Exercise: find the biaxial strain in the (0001) plane for which the strain normal to the plane of CoNiPt2 (P3m1) equals 2.603 % to within 0.300 %. We use PET-OMat-S, as implemented in UPET. Only the settings -3, -1.5, +1.5 and +3 % are available for the calculations.

A first calculation at +1.5 % yields −1.336 %. Physics helps here: a crystal that is stretched in a plane usually gets thinner across it. The current value is too low. So we move to −3 %. Its result is 2.666 %. This is within the tolerance. The search ends here.